A Fermi velocity to order: picking from crystals that contain nickel

Among 12 crystals that contain nickel, we look for one whose Fermi velocity is 7.5 ×10⁵ m/s, give or take 0.1 ×10⁵ m/s, using LDA in GPAW 26.7.0 to calculate one candidate after another. The structures themselves come from an earlier relaxation with r2SCAN. For each candidate, the table below gives its mean atomic mass, which is known beforehand.

```
candidate   structure  mean atomic mass (u)
NiPt2Rh          P3m1                 137.9
NiPtRu2          P3m1                 114.0
FeNi3      Cu3Au type                  58.0
LaNi2Si          R-3m                  71.1
Ni2AuSi       Heusler                  85.6
NiAs        NiAs type                  66.8
Ni2AgSn         F-43m                  86.0
Ni3Sn          I4/mmm                  73.7
AlNi        CsCl type                  42.8
AlNi             R-3m                  42.8
Ni2CuSn         F-43m                  74.9
NiRuWMo          Pmm2                 109.9
```

The search is guided by earlier results for crystals that contain nickel, in which a higher mean atomic mass usually came with a lower Fermi velocity. We begin with Ni2AgSn. Its Fermi velocity comes out as 5.9 ×10⁵ m/s. The result is too low. Aiming higher, we pick a candidate with a lower mean atomic mass, namely NiAs with 66.8 u, and obtain 5.9 ×10⁵ m/s. The result lies below the target. We move to a crystal with a lower mean atomic mass, AlNi (CsCl type) (42.8 u), and get 7.5 ×10⁵ m/s. That matches the target of 7.5 ×10⁵ m/s within the tolerance, so the search ends with this crystal.